Finding the share of Hf replaced by Nb that gives Hf3Si2 (P4/mbm) a wanted lattice parameter a

We want the lattice parameter a of Hf3Si2 (P4/mbm) to be 6.9775 Å, within 0.0007 Å, and vary the share of Hf replaced by Nb to get there. The calculations use HISS in the unnamed plane-wave code. The available settings are 0, 2.78, 4.17 and 8.33 %. Runs at other values are not possible.

Run 1 is at 0 %. It gives 6.9862 Å. Next run: 2.78 %, which gives 6.9773 Å. It was chosen because the first run used a setting at one end of the range and gave too high a value, so all remaining candidates lie on one side.

With this, the target 6.9775 Å is met within the tolerance. The search is complete. Exactly 6.9775 Å would correspond to about 2.72 %, interpolated between the runs.